The goal is the pressure that brings the volume per atom of ZnS (wurtzite) to 17.8 Å³, within 0.1 Å³. We calculate with PET-MAD-S 1.6+D3(BJ) in UPET. Runs exist only at the following settings: 0, 4, 8 and 16 GPa.

Starting at 0 GPa, the calculation gives 19.3 Å³. Because the value is too high and pressure lowers the volume per atom, the search chooses 4 GPa next. That run returns 18.4 Å³.

Drawing a straight line through the last two results, we expect the target at about 6.7 GPa. The run at 8 GPa, the nearest option, yields 17.7 Å³. With this result inside the tolerance, the search is complete.